Setting the volume per atom of Ga3In5N8 (P-4) by varying the share of In replaced by Al

The question is which share of In replaced by Al gives Ga3In5N8 (P-4) a volume per atom of 10.924 Å³, with a tolerance of 0.200 Å³. MACE-MPA-0 calculations in MACE settle it. The choice is limited to 0, 20, 60, 80 and 100 %, since calculations are possible at these settings and at no others.

The search begins at 80 %, with a result of 11.600 Å³. Too high, but the direction is not yet clear from a single run. A second run at 60 % gives 12.205 Å³. That moved away from the target. The next run is on the other side, at 100 %, and gives 11.024 Å³. This is within the tolerance. The search is complete after three runs.